## Finding the pressure that gives ZrTa3Nb4N8 (P3m1) a target mean nearest-neighbour distance

The task is to find the pressure that puts the mean nearest-neighbour distance of ZrTa3Nb4N8 (P3m1) at 2.1982 Å, with a tolerance of 0.0010 Å. We calculate with PBE, using VASP. The available settings are 0, 3, 6, 9 and 12 GPa. There are no runs at any other setting.

We start at 0 GPa. That gives 2.2117 Å.
We know that pressure usually brings the atoms closer together. With the current value too high, that points to 3 GPa, and the run there gives 2.2050 Å.
A straight line through the last two runs reaches the target at about 6.0 GPa. The nearest available setting is 6 GPa, which gives 2.1987 Å.
That is close enough to 2.1982 Å, within the tolerance, so the search ends after three runs.